## Finding the biaxial strain in the (001) plane that gives Mg4ZnO5 (I4/m) the wanted strain normal to the plane

We want the biaxial strain in the (001) plane that brings the strain normal to the plane of Mg4ZnO5 (I4/m) to -1.1 %, allowing 0.1 % either way. Calculations with rigid-ion Morse in LAMMPS settle this. We can only run the calculation at -2, -1, +1 and +2 %.

Our first run is at +1 % and gives -0.7 %. With the value too high at this point, the physics helps: a crystal that is stretched in a plane usually gets thinner across it. Following that, the next setting is +2 %, which gave -1.4 %. Between +1 % and +2 % the result crosses the target of -1.1 %, but there is no setting between them to try, and neither result is within the tolerance. The best we have is +2 %, at -1.4 %. A linear estimate puts the crossing near +1.6 %.